The goal is to find, among 8 crystals of four elements, one with a band gap of 2.18 eV to within 0.10 eV. We compute the band gap candidate by candidate, using revPBE+D3(BJ) in SIESTA.

For every candidate, we already know the mean atomic mass, listed here:

| candidate | mean atomic mass (u) |
|---|---|
| Al8Te2Se3S3 (P3m1) | 50.3 |
| BaMgTeSe (R3m) | 92.1 |
| AlInSbAs (Pm) | 84.6 |
| Sr2BBrN2 (R-3m) | 49.0 |
| In8Te2Se3S3 (P3m1) | 94.2 |
| Li2PNO2 (Cmc2_1) | 15.1 |
| La2SnS2N2 (P-6m2) | 69.8 |
| CaMgTeSe (R3m) | 67.7 |

Earlier results for crystals of four elements show that those with a higher mean atomic mass mostly have a smaller band gap, so we use that to choose.

First up is Al8Te2Se3S3, at 0.34 eV. The result lies below the target. The next candidate therefore has a lower mean atomic mass, namely Li2PNO2 at 15.1 u, and gives 6.04 eV. The result exceeds the target, and the search turns to a higher mean atomic mass. The choice is Sr2BBrN2, at 49.0 u, which yields 2.76 eV. Between 49.0 u and 50.3 u: that's the mean atomic mass the wanted crystal should have, judging by the results and the rule we followed. Unfortunately, none of the untried candidates has a mean atomic mass in that interval, so there's nothing left to pick. Of the three runs we made, the one that got nearest was for Sr2BBrN2, at 2.76 eV.